The aim is to identify the biaxial strain in the (0001) plane for which the volume per atom of SiGeSn2 (P3m1) equals 27.65 Å³ to within 0.04 Å³. This is addressed by calculations with UPET at the PET-OMAD-S level. The set of settings for which runs are possible is limited to -0.75, 0, +0.75 and +1.5 %.

Starting at −0.75 %, the calculation yields 27.37 Å³. Because stretching a crystal usually gives it more volume, and the current value is too low, the search was moved to +0.75 %. There, 27.95 Å³ was obtained. Assuming a linear dependence between the last two points, the target would be reached at about −0.03 %. At 0 %, the nearest setting available, 27.66 Å³ is obtained. This is within the tolerance of the target, 27.65 Å³, and the search was ended after three runs.